Target band gap for Lu2Ge2O5 (P-3m1): search over pressure

We search for the pressure that brings the band gap of Lu2Ge2O5 (P-3m1) to 0.70 eV, allowing 0.01 eV, using PBE in the unnamed plane-wave code. Only the settings 0, 1.5, 3 and 6 GPa can be computed, and the search is restricted to them.

The search begins at 3 GPa, which gives 0.61 eV. This is too low, and one run does not show which way to go. A second run at 1.5 GPa gives 0.66 eV. The straight line through the last two results meets the target at roughly 0.3 GPa. Running at the nearest setting, 0 GPa, gives 0.72 eV. Neither 0 GPa nor 1.5 GPa meets the tolerance, although the target of 0.70 eV lies between their results and the two settings are neighbours. The closest result is 0.72 eV, from 0 GPa. Drawing a straight line between both results gives about 0.5 GPa for the target.